Finding the pressure that gives HfSi3Ge2C2 (P3m1) the density we want

The question here is simple: which pressure gives HfSi3Ge2C2 (P3m1) a density of 5.99 g/cm³, to within 0.03 g/cm³? We answer it step by step with PBE calculations in GPAW. We are limited to a fixed set of settings here, namely 0, 3, 6 and 12 GPa, so no other values can be chosen.

At 0 GPa, the first run comes out at 5.85 g/cm³. With the value currently too low, we can use the fact that pressure raises the density. This points us to 6 GPa, which gives 6.14 g/cm³. If we draw a straight line through the last two results, it meets the target at roughly 2.9 GPa. We therefore run at 3 GPa, the closest available setting, and get 6.00 g/cm³. This lies within the tolerance, so the search is finished after three runs.